# Adjustment of pressure to reach the required change in volume per atom of SiC2N4 (Pn-3m)

For SiC2N4 (Pn-3m), the pressure is varied until the change in volume per atom equals -2.844 % within 0.100 %. Each run is a PET-OMAD-S calculation in UPET. Runs are available only at the following settings: 1, 2, 3 and 4 GPa.

Run 1 at 4 GPa: -3.618 %. The extreme setting used first gave a value below the target, so the search continues on one side only, with 3 GPa. The result is -2.855 %. This satisfies the tolerance, so no further runs are needed. Total: two runs.